**Screening crystals that contain sulfur by density**

Target: a density of 5.06 g/cm³, within 0.10 g/cm³. Candidates: 13 crystals that contain sulfur. Each is calculated with rev-vdW-DF2 in Quantum ESPRESSO 7.5, one at a time.

For each candidate, the mean atomic mass is known in advance. The values are:

\begin{tabular}{lrr}
\hline
candidate & structure & mean atomic mass (u) \\
\hline
Nb2Te2SeS & P3m1 & 92 \\
Cd4Se3S & P4/mmm & 90 \\
Ge2SbAsS5 & P3m1 & 56 \\
Ge2Sn3Se5S5 & P3m1 & 70 \\
TiWMo2S8 & P-6m2 & 57 \\
HgSnS2 & P4mm & 96 \\
Zr2Sn3Se5S5 & P3m1 & 73 \\
LuSBr & Pmmn & 96 \\
Sc2GeSb2S7 & P-3m1 & 53 \\
CdS & P3\_221 & 72 \\
WPbTe2S2 & P3m1 & 118 \\
WS2 & Pa-3 & 83 \\
Ga2SeS & P-3m1 & 63 \\
\hline
\end{tabular}

The choice is guided by earlier results for crystals that contain sulfur. In these, the density is mostly higher where the mean atomic mass is higher.

We start with Sc2GeSb2S7, which gives 3.89 g/cm³.

The value is below the target, so we pick a higher mean atomic mass. Ge2Sn3Se5S5 has 70 u and gives 5.04 g/cm³.

This meets the target of 5.06 g/cm³. The search ends here.